Using EAM in LAMMPS 22 Jul 2025, I calculate the volume per atom of 11 crystals of space group C2/m one at a time until one gives 15.53 Å³ within 0.20 Å³. Below, the candidates are listed with their known mean atomic mass.

| candidate | mean atomic mass (u) |
|---|---|
| Co3Cu | 60 |
| Al4Ni3 | 41 |
| TiTa2W | 148 |
| CoCu | 61 |
| Pt6WMo2 | 172 |
| Ni8Pd3Pt | 82 |
| Fe3Co2 | 57 |
| CoNi5 | 59 |
| W5Mo | 169 |
| WMo6 | 109 |
| Ni7Pt | 76 |

Earlier results for crystals of space group C2/m show that those with a higher mean atomic mass mostly have a larger volume per atom. I used this to choose among the candidates.

The first candidate is W5Mo, with a volume per atom of 15.87 Å³. The result is too high. I move to a lower mean atomic mass and try TiTa2W (148 u), which gives 17.27 Å³. The result for TiTa2W moved away from the target, against the rule of thumb, so the mean atomic mass is not all that counts. I continue the search. To bring the value down, I pick WMo6, with a lower mean atomic mass (109 u), and get 15.70 Å³. This is the crystal I was looking for.